Targeting a given minimum direct gap within crystals that contain germanium

Among 11 crystals that contain germanium, a crystal with a minimum direct gap of 1.3 eV, within 0.1 eV, was sought. The minimum direct gap was calculated for one candidate at a time with PBEsol in SIESTA 5.4.2.

The mean nearest-neighbour distance of each candidate, taken from earlier calculations, is listed below.

```
candidate,mean nearest-neighbour distance (Å)
SiGe7 (P-43m),2.45
Ge2TeSe (R-3m),2.87
GeF2 (P4_12_12),1.95
GeO2 (P3_121),1.78
ZnGeN2 (P2_1/c),1.90
TiGeC2 (P3m1),2.01
Si5Ge3 (Pm),2.38
SiGeSnO6 (P2),1.71
MgGeSeS (R3m),2.69
ZrGeO4 (Cmmm),1.96
SiGe4 (I-4m2),2.45
```

Among crystals that contain germanium, a larger mean nearest-neighbour distance has mostly gone with a smaller minimum direct gap in earlier results, and the selection was made accordingly. The first candidate is GeO2, with a minimum direct gap of 3.0 eV. Too high. Moving to a larger mean nearest-neighbour distance, the next candidate is Si5Ge3 (2.38 Å), which yields 0.7 eV. Since the value falls short of the target, TiGeC2 was taken next because of its smaller mean nearest-neighbour distance of 2.01 Å. The result is 1.3 eV. With this result within the tolerance, the search is complete. It required three runs.